**Screening the net spin moment per atom of crystals that contain lanthanum**

Which of 12 crystals that contain lanthanum reaches a net spin moment per atom of 0.76 μB, to within 0.03 μB? Candidates are calculated in turn with PBE in FLEUR MaX-R8.1.

Earlier calculations give the density of states near the Fermi level of each candidate, listed in the table below.

| candidate | structure | DOS within 0.2 eV of the Fermi level (states/eV per atom) |
|---|---|---|
| LaCoPO | P4/nmm | 0.3 |
| LaSmCuO4 | I4mm | 0.8 |
| La2AlNiO6 | P4/mmm | 0.2 |
| LaTiTeO2 | P4/mmm | 0.4 |
| La2NiSiO6 | P4/mmm | 0.2 |
| LaLu2TiO6 | P3m1 | 0.2 |
| La2VCrO6 | P4/mmm | 0.3 |
| La2TiMnO6 | P4/mmm | 0.3 |
| La2CrFeO6 | R-3 | 0.5 |
| LaMn2Ge2 | I4/mmm | 0.7 |
| LaTiBi2O6 | P3m1 | 0.4 |
| LaNdBi2 | R-3m | 4.4 |

Earlier results for crystals that contain lanthanum show that those with a higher density of states near the Fermi level mostly have a larger net spin moment per atom, and this guides the choice of candidates. LaSmCuO4 comes first and gives 0.69 μB. This is too low, so a crystal with a higher density of states near the Fermi level is next: LaNdBi2, with 4.4 states/eV per atom. It gives 0.78 μB. This crystal meets the target of 0.76 μB, so the search ends after two runs.